## Minimum direct gap among films with (110) faces

We have 10 films with (110) faces. We want one whose minimum direct gap is 3.2 eV, give or take 0.2 eV. Candidates are calculated one by one with PBEsol in the unnamed code. From earlier calculations we have the mean nearest-neighbour distance of all candidates. The table lists them.

| candidate | crystal structure | film | mean nearest-neighbour distance (Å) |
|---|---|---|---|
| Ba3ZnN2O(110) | P4/mmm | 8.6 Å | 2.2488 |
| CuI(110) | zinc blende | 19.0 Å | 2.5439 |
| Na2PS3(110) | C2/m | 5.6 Å | 2.2828 |
| K2NaAlF6(110) | Fm-3m | 8.6 Å | 2.0240 |
| Bi2SeO6(110) | Ccce | 10.7 Å | 1.9002 |
| LiF(110) | rock salt | 9.9 Å | 1.9363 |
| GeO2(110) | rutile | 15.7 Å | 1.8596 |
| PbSe(110) | – | 9 Å, Pb at the surface | 2.8544 |
| Cd2TeSe(110) | – | 9 Å, Se at the surface | 2.6557 |
| Pb4TeSe2S(110) | P4mm | 6.1 Å | 2.7890 |

For films with (110) faces, earlier results link mean nearest-neighbour distance and minimum direct gap. Where the mean nearest-neighbour distance is larger, the minimum direct gap is mostly smaller. That steers the search. First up is K2NaAlF6(110), with a result of 5.5 eV. The result is above the target. We move to CuI(110), with a larger mean nearest-neighbour distance of 2.5439 Å. Its result is 1.4 eV. A straight line through the last two results puts the target at a mean nearest-neighbour distance of about 2.3157 Å. Of the candidates left, Na2PS3(110) comes nearest, at 2.2828 Å, and it gave 3.2 eV. That matches 3.2 eV. The search ends after three runs.